Finding the pressure that gives TiSe2 (CdI2 type) the wanted volume per atom

The task is to find out at which pressure the volume per atom of TiSe2 (CdI2 type) equals 18.343 Å³, within 0.070 Å³, using calculations with LDA in GPAW 26.7.0. Only the settings 0, 1.5, 3 and 4.5 GPa can be used for the runs, so we have to pick from this list.

At 0 GPa, the first calculation gives 19.728 Å³.

The value so far is too high. Since pressure lowers the volume per atom, the next run uses 1.5 GPa, and it gives 19.191 Å³.

The linear estimate from the last two runs is about 3.9 GPa. The closest setting we can use is 4.5 GPa, which gives 18.375 Å³.

This falls within the tolerance, so the search is finished.

The table below lists every run described above, in the order in which it was made.

| pressure (GPa) | volume per atom (Å³) |
|---|---|
| 0 | 19.728 |
| 1.5 | 19.191 |
| 4.5 | 18.375 |